Among 9 crystals of four elements, one is sought whose effective hole mass equals 0.30 mₑ within 0.02 mₑ. The candidates are calculated one after the other with LDA in CP2K 2026.2. For each candidate, the band gap has already been calculated. The values are as follows.

\begin{tabular}{lrr}
\hline
candidate & structure & band gap (eV) \\
\hline
Zn2GePbP4 & I-4 & 0.6 \\
B4SbAsP2 & Cm & 0.6 \\
Mg2ZnCdO4 & P3m1 & 0.8 \\
MgPbSeS & R3m & 0.7 \\
MgCd2HgSe4 & I-42m & 0.5 \\
Ti2SnPb3O9 & P4mm & 1.5 \\
Al3BAs2P2 & Pmm2 & 0.6 \\
AlGa4As3P2 & Cm & 1.2 \\
GaIn4BP6 & Cm & 0.4 \\
\hline
\end{tabular}

Since earlier results for crystals of four elements show that a larger band gap mostly accompanies a larger effective hole mass, this relation serves as a guide in choosing among the candidates.

For B4SbAsP2, the first candidate, the calculation gives 0.27 mₑ.

Since the value is too low, a candidate with a larger band gap is chosen, namely MgPbSeS (0.7 eV). The calculation gives 0.29 mₑ.

The search is thus complete: this crystal meets the requirement within the tolerance.